## Screening crystals of three elements for a target minimum direct gap

This search looks for a crystal with a minimum direct gap of 4.57 eV, within 0.10 eV, among 13 crystals of three elements. The minimum direct gap is calculated with optB88-vdW in SIESTA, one candidate at a time. Structure relaxation was done in a separate step with LDA. The search uses the known mean atomic mass of each candidate, given below.

| candidate | structure | mean atomic mass (u) |
|---|---|---|
| ZnAl2O4 | spinel | 26 |
| ZnGa2O4 | spinel | 38 |
| GaIn3O6 | R3 | 51 |
| Sc2ZnO4 | spinel | 31 |
| SiGeO4 | P-42_1m | 27 |
| Si2GeN4 | Pm | 26 |
| Si3Ge3N8 | R3 | 30 |
| Al3GaO6 | R3 | 25 |
| Al2CoO4 | spinel | 25 |
| GaBP2 | R3m | 36 |
| GaAlAs2 | Cm | 62 |
| ZnIn2O4 | spinel | 51 |
| Sc3GaO6 | R3 | 30 |

For crystals of three elements, earlier results show a trend. Where the mean atomic mass is higher, the minimum direct gap is mostly smaller. The choice of candidates follows this trend.

The search starts with SiGeO4. The result is 3.13 eV.

The value is too low. Al3GaO6 is calculated next, because its mean atomic mass of 25 u is lower. The result is 5.27 eV.

The target is lower than this result. The next choice is ZnAl2O4, whose mean atomic mass is higher, at 26 u. It gives 4.48 eV.

This crystal is the one that was looked for. The search ends here.